**On the thickness of a film with (0001) faces required for a given minimum direct gap in SiO2 (P3_121)**

The aim is to find the thickness of a film with (0001) faces at which SiO2 (P3_121) has a minimum direct gap of 6.358 eV, to within 0.009 eV. Calculations were carried out with PBE0@PBE in GPAW 26.7.0. Before these calculations, all structures were relaxed with PBE. The available settings are limited to 7.4, 9.2, 11 and 12.9 Å.

The first run, at 7.4 Å, gives 6.209 eV.

The value from the first run, taken at an end of the range, was too low. Since the search cannot go further in that direction, it proceeds to 11 Å, where the value is 6.358 eV. This agrees with the target of 6.358 eV within the tolerance, and the search ends after two runs.